# Finding the share of Se replaced by S that gives TlSe (I4/mcm) a chosen volume per atom

At which share of Se replaced by S does the volume per atom of TlSe (I4/mcm) reach 28.407 Å³, within 0.100 Å³? Calculations with r2SCAN in the unnamed code answer this. The choice is limited to 0, 25, 50, 75 and 100 %, since these are the only settings at which runs can be made.

At 0 %, the first run yields 29.376 Å³. The first run used a setting at one end of the available range, and its result was too high. Only settings on one side of it remain, so the next run uses 50 %, which gives 28.122 Å³. With the target between the results at 0 % and 50 %, the next setting is 25 %, inside that range. The result is 28.771 Å³. Since the results for 25 % and 50 % bracket 28.407 Å³ but neither is within the tolerance, no available setting meets the target. The closest result, 28.122 Å³, comes from 50 %. A linear estimate between the two puts the target at approximately 39 %.